We ask at which strain along [0001] under uniaxial stress the mean nearest-neighbour distance of AgPt (WC type) reaches 2.7688 Å, within 0.0007 Å, and answer this with r2SCAN calculations in VASP. Runs are available at 0, +0.75, +1.5 and +2.25 % and at no other settings.

Our first calculation was done at 0 %. It yields 2.7792 Å. Because the first run was already at a limit of the range and came out too high, the remaining choices all fall on one side. +0.75 % was next in line and produced 2.7741 Å. Following a straight line through the two most recent runs, we expect the target around +1.53 %. At +1.5 %, the nearest available setting, we obtain 2.7693 Å. This is close enough to 2.7688 Å to satisfy the tolerance, and the search stops at this point.

The following table brings together each of these runs in the order they were made.

```
strain (%)	mean nearest-neighbour distance (Å)
0	2.7792
0.75	2.7741
1.5	2.7693
```